### The strain along [110] under uniaxial stress that gives Si2GeC (P-4m2) a chosen uniaxial stress

This entry records a search for the strain along [110] under uniaxial stress at which Si2GeC (P-4m2) attains a uniaxial stress of 1.224 GPa to within 0.200 GPa, using PBEsol in GPAW. For this question the available runs cover -1.6, -0.8, +0.8 and +1.6 % only.

Starting at −0.8 %, the calculation gives −1.141 GPa. The value so far is too low, and since more stretching needs more tensile stress, the next setting to try is +1.6 %, which gives 2.273 GPa. A straight line through the last two runs reaches the target at about +0.86 %. The nearest available setting is +0.8 %, which gives 1.105 GPa. This result lies within the tolerance, and the search ends.